The aim is to find which of 10 crystals of space group P31m has a band gap of 1.732 eV, within 0.090 eV. The band gap is calculated for one candidate at a time with LAK in VASP 6.6.1. The calculations use geometries relaxed earlier with r2SCAN.

For each candidate, the mean atomic mass is available in advance:

| candidate | mean atomic mass (u) |
|---|---|
| Ca6Sb3Br2Cl | 67 |
| Mg3Si2GeN6 | 24 |
| Ca6P3Br2Cl | 44 |
| Si6GeC5 | 25 |
| Ca6Bi3Br2Cl | 89 |
| Cd12TeSe2S9 | 80 |
| Mg3Si2GeSb6 | 78 |
| Ca6As3Br2Cl | 55 |
| PtBi2 | 204 |
| ZnCd5Te6 | 116 |

The candidates are crystals of space group P31m. For such crystals of space group P31m, earlier results link a higher mean atomic mass with a smaller band gap in most cases. The choice relies on this link.

1. Ca6P3Br2Cl is calculated first and gives 2.511 eV.
2. The value exceeds the target, so the search moves to a higher mean atomic mass. Ca6Bi3Br2Cl, at 89 u, gives 1.226 eV.
3. Fitting a straight line to the last two points gives a target mean atomic mass near 71 u. Ca6Sb3Br2Cl, with 67 u, is the nearest candidate left and gives 1.779 eV.

This crystal meets the target, which ends the search.